Sc5In2N7 (I4/mmm): setting the volume per atom by way of the biaxial strain in the (001) plane

The question here is at which biaxial strain in the (001) plane the volume per atom of Sc5In2N7 (I4/mmm) reaches 11.28 Å³, within 0.02 Å³, and we answer it with PBEsol calculations in VASP 6.6.1. We're limited here, because the only settings available for a run are -2.25, -1.5, -0.75 and 0 %.

Our opening run at -0.75 % yields 11.51 Å³. What we have so far is too high. Physics helps here: stretching a crystal usually gives it more volume. Following that, the next setting is -2.25 %, and it gives 11.28 Å³. This lands close enough to 11.28 Å³, so we are done after two runs.